We sought the biaxial strain in the (001) plane at which the density of RbKAu2O4 (Amm2) reaches 6.121 g/cm³, within 0.010 g/cm³, using PBEsol calculations in VASP. Within this study, runs can be made at -3, -2, -1 and 0 % and at no other setting.

Our initial setting of 0 % gives 5.902 g/cm³. At this stage the result was too low. It is known that stretching a crystal usually lowers its density, so −2 % was chosen next, giving 6.049 g/cm³.

The linear estimate from the last two runs is about −3.0 %. Choosing the nearest setting, −3 %, gives 6.124 g/cm³. This lies within the tolerance, and the search for 6.121 g/cm³ ended after three runs.

In the following table, the runs are collected in the order in which they were carried out.

```
strain (%)  density (g/cm³)
0                     5.902
−2                    6.049
−3                    6.124
```